14 crystals of space group P-3m1 are candidates. Target bulk modulus: 71.7 GPa, within 10.0 GPa. Each is calculated in turn with MACE-MPA-0 in MACE 0.3.16.

The mean nearest-neighbour distance of each candidate is known from earlier calculations.

```
candidate   mean nearest-neighbour distance (Å)
W2MoO9                                    1.927
SiGe                                      2.403
Nb4CS2N                                   2.294
RuMoN2                                    2.160
Ba2Sr7                                    4.160
Co2IrSi6                                  2.319
Zr8Al2C3N3                                2.378
WMoB4                                     1.944
Au2PdSn3                                  2.803
AlGaCu2O4                                 1.899
Al3Co2Ir                                  2.491
TiNb2CN2                                  2.164
NbVN2                                     2.129
SrSi2Sn2                                  2.820
```

In earlier results for crystals of space group P-3m1, the bulk modulus is mostly lower when the mean nearest-neighbour distance is larger. This is used to pick candidates. Nb4CS2N first: 166.7 GPa. The result is too high, so Au2PdSn3 follows, its mean nearest-neighbour distance larger at 2.803 Å. Result 79.3 GPa. That meets the target. The search ends with this crystal after two runs.